Finding the biaxial strain in the (0001) plane at which Al2SbP (R3m) reaches a given minimum direct gap

We seek the biaxial strain in the (0001) plane at which Al2SbP (R3m) has a minimum direct gap of 0.333 eV. A deviation of 0.006 eV is accepted. The minimum direct gap is calculated with PBEsol, using VASP. Only the settings -1.6, -0.8, 0, +0.8 and +1.6 % can be computed. Values between them are not available.

A first calculation at 0 % yields 0.362 eV. This is too high. One run does not show which way to go. A second run is therefore made at -0.8 %. It gives 0.391 eV. A linear estimate from the last two results points to about +0.80 %. We take the closest setting, +0.8 %, and obtain 0.330 eV. That value falls within the tolerance, and the search stops here.